### Finding the pressure at which Y2MgGeS6 (P-6m2) reaches a given density of states near the Fermi level

The task is to determine at which pressure the density of states near the Fermi level of Y2MgGeS6 (P-6m2) comes to 0.28 states/eV per atom within 0.01 states/eV per atom. Each run is a PBE calculation in Quantum ESPRESSO. The setting cannot be varied freely here, because results can be obtained at 0, 2, 4 and 8 GPa and at no other values.

We begin at 0 GPa and obtain 0.45 states/eV per atom. The first run sat at the very edge of the available settings, and its value came out too high. That leaves only one direction in which to move, so the next run uses 4 GPa. The result is 0.35 states/eV per atom. Drawing a straight line through the last two results, we expect the target near 6.8 GPa. We therefore run at 8 GPa, the closest setting available, and obtain 0.28 states/eV per atom. That is close enough to 0.28 states/eV per atom to meet the tolerance, and the search is therefore finished.